This search looks for the pressure that gives Li2CuCl3 (P-3m1) a minimum direct gap of 6.054 eV, within 0.040 eV. All runs use PBEsol0 in VASP 6.6.1. Geometry relaxation was done separately, using PBEsol. The choice is limited to 0, 3, 6 and 9 GPa. Runs at other settings are not possible.

First setting 0 GPa. The value comes out as 5.180 eV.

An extreme setting was used for the first run. The value it gave was too low. The search can only move one way from there. 6 GPa came next. It gave 5.773 eV.

By a straight line through the last two results, the target lies near 8.8 GPa. 9 GPa is the closest setting available. It yields 6.037 eV.

This is close enough. The search is complete after three runs.